**Searching crystals that contain yttrium for a target formation energy**

A formation energy of −0.933 eV/atom is wanted, within 0.040 eV/atom. The candidates are 9 crystals that contain yttrium. Each is calculated in turn, with PBEsol in SIESTA.

The candidates are listed below, with their known mean atomic mass.

| candidate | structure | mean atomic mass (u) |
|---|---|---|
| YScInN3 | Cmmm | 48 |
| YAuSO | P3m1 | 83 |
| YInO3 | R3c | 50 |
| YScAlN3 | C2/c | 34 |
| YInPd2 | Heusler | 104 |
| Y3Si2I | P-3m1 | 75 |
| Y2In3Cd3 | P-6m2 | 107 |
| Y2PBr2Cl | P4/mmm | 67 |
| YSc4InN6 | P4mm | 39 |

It has been found for crystals that contain yttrium that, where the mean atomic mass is higher, the formation energy is mostly higher as well. This guides the search.

1. The search begins with Y2In3Cd3. It gives −0.095 eV/atom.
2. The result is too high. A lower mean atomic mass is therefore sought. Y3Si2I is chosen (75 u), and it gives −0.952 eV/atom.

The target of −0.933 eV/atom is met by this crystal. The search stops here.